The aim is a crystal among 13 crystals of two elements whose density of states near the Fermi level is 0.127 states/eV per atom, within 0.030 states/eV per atom. The density of states near the Fermi level is obtained with PW91 in Quantum ESPRESSO 7.5 for one candidate after another. Before these calculations, all structures had been relaxed with PBEsol. The candidates and their known mean atomic masses are:

| candidate | structure | mean atomic mass (u) |
|---|---|---|
| Zr2Si | I4/mcm | 70.2 |
| NaSn3 | Cu3Au type | 94.8 |
| RuB2 | Pmmn | 40.9 |
| TiCd | P4/nmm | 80.1 |
| MoN | zinc blende | 55.0 |
| Ga2Cu | P4/mmm | 67.7 |
| TiC | P6_3mc | 29.9 |
| ZrN | rock salt | 52.6 |
| WN | wurtzite | 98.9 |
| Hf2N | rutile | 123.7 |
| ZrW9 | P-6m2 | 174.6 |
| MoN | wurtzite | 55.0 |
| AlAs | rock salt | 51.0 |

Among crystals of two elements, a higher mean atomic mass has mostly gone with a higher density of states near the Fermi level in earlier results. The search uses this to pick the next candidate.

The first candidate is TiCd, with a density of states near the Fermi level of 0.620 states/eV per atom. Since the value is above the target, TiC is chosen for its lower mean atomic mass of 29.9 u. Its result is 0.124 states/eV per atom. This crystal satisfies the target, and no further candidates are needed.